At which pressure does the basal-plane Drude plasma energy of TaNi2 (I4/mmm) reach 4.36 eV, within 0.01 eV? This section answers the question with PBE calculations in Quantum ESPRESSO. Calculations are available only at 0, 3, 6 and 9 GPa.

A first calculation at 3 GPa yields 4.31 eV.

The result lies below the target. To find out which way to move, a second run is made at 6 GPa, giving 4.36 eV.

This lies within the tolerance, and the search ends after two runs.